Search among crystals that contain oxygen for a set minimum direct gap

Using VASP with MS-PBEl, candidates among 12 crystals that contain oxygen are calculated one by one until one has a minimum direct gap of 2.79 eV, within 0.07 eV. Earlier calculations give the formation energy of each candidate:

| candidate | structure | formation energy (eV/atom) |
|---|---|---|
| TiSnO4 | I-4m2 | -2.27 |
| Sr2LiAuO4 | P4/mmm | -1.87 |
| CsYO2 | P6_3/mmc | -2.40 |
| MgZn4O5 | I-4m2 | -1.58 |
| TiSiO4 | I-4m2 | -2.74 |
| AlGa2Cu3O6 | C2/m | -1.51 |
| SrMoTeO6 | P312 | -1.85 |
| YCuO2 | P6_3/mmc | -2.36 |
| YAuO2 | P6_3/mmc | -2.22 |
| AlGa2Ag3O6 | C2/m | -1.43 |
| TiGeO4 | I-4m2 | -2.28 |
| YAgO2 | P6_3/mmc | -2.28 |

For crystals that contain oxygen, earlier results link a higher formation energy with a smaller minimum direct gap in most cases. Candidates are picked with this in mind. Beginning with YAgO2 gives 3.12 eV. To bring the value down, YAuO2 is chosen (formation energy -2.22 eV/atom, higher). Result: 2.80 eV. It meets the target of 2.79 eV. This is the crystal sought.